Looking for the thickness of a film with (001) faces that puts the band gap of NaF (rock salt) at 5.535 eV to within 0.008 eV, using PBE calculations in Quantum ESPRESSO. The available settings are limited to 4.7, 7, 9.4 and 11.7 Å, and the answer must be sought among these.

At 4.7 Å the first run comes out at 5.467 eV.

First run was at the edge of the available settings, and the value fell short. That leaves only settings on one side to try. Running 7 Å next: 5.539 eV. That matches 5.535 eV within the tolerance. Search finished.